### Selecting among crystals of space group Pm by density

This section looks for one among 16 crystals of space group Pm with a density of 13.4 g/cm³, within 0.3 g/cm³. Candidates are calculated one at a time with PBEsol in VASP 6.6.1.

The table below lists the mean atomic mass of each candidate. These values are already known.

```
candidate     mean atomic mass (u)
Y2Sc3Al2InN8                  37.1
Pt4SiSn3                     145.6
CoAgPdSn                      98.0
AlGa2InP3N                    48.5
FeCoNi2B4                     34.4
Ge2SeSO6                      35.2
AlGaSbP                       62.4
Ni5Pt3Si5Ge3                  77.3
Zn7HgTe8                     104.9
HfTiGe2O8                     41.6
Ga8Sb2As3P3                   69.9
AlGa2InPN3                    44.3
HfTi2VO8                      37.8
Ni3Si2Ge                      50.8
BiSbAs2O8                     50.7
MgZn3Se4                      67.0
```

The choice is guided by earlier results. For crystals of space group Pm, those with a higher mean atomic mass mostly show a higher density. The search starts with Y2Sc3Al2InN8. It gives 5.4 g/cm³. This is too low. So the next candidate should have a higher mean atomic mass. It is Pt4SiSn3, with a mean atomic mass of 145.6 u. It gives 13.3 g/cm³. That matches the target. No further crystal needs to be checked.